# Finding the right formation energy among crystals that contain gallium

We want a crystal with a formation energy of -2.384 eV/atom, within 0.070 eV/atom, from a list of 10 crystals that contain gallium. Method: PBE, program: Quantum ESPRESSO, one candidate per run. Each candidate's volume per atom is known from previous calculations and listed below.

| candidate | structure | volume per atom (Å³) |
|---|---|---|
| NbV2Ga | Ama2 | 14.97 |
| GaAlAs2 | R3m | 23.63 |
| GaAl3N4 | P-43m | 10.92 |
| ScZn2Ga3O8 | R-3m | 11.14 |
| ScGaCu2O4 | P2/m | 12.23 |
| LaGa3B4O12 | R32 | 10.26 |
| AlGa3In2N6 | Pm | 12.96 |
| AlGa | R-3m | 17.43 |
| Sc3GaN4 | Cmmm | 11.12 |
| GaBiO3 | C2/m | 13.80 |

Earlier work on crystals that contain gallium suggests a rule of thumb: where the volume per atom is larger, the formation energy is mostly higher too. We follow it here. Sc3GaN4 goes first and gives -1.410 eV/atom. Since the value exceeds the target, the next candidate is LaGa3B4O12, whose volume per atom is smaller at 10.26 Å³. Its result is -2.352 eV/atom. That matches -2.384 eV/atom within the tolerance, so this is our crystal.